Calculations with SevenNet-0 in SevenNet 0.13.0 are used to find the biaxial strain in the (001) plane at which the mean nearest-neighbour distance of GdVO4 (I4_1/amd) is 1.8462 Å, within 0.0010 Å. Only the settings -2, -1, 0, +1 and +2 % are accessible to the calculations.

Starting at +1 %, the calculation returns 1.8520 Å. The current value is too high. It is known that stretching a crystal usually moves its atoms apart. The search therefore moves to -1 %, which yields 1.8389 Å. A straight line through the last two runs reaches the target at about +0.1 %. The nearest available setting, 0 %, gives 1.8455 Å. This value meets the target of 1.8462 Å within the tolerance, and no further run is needed.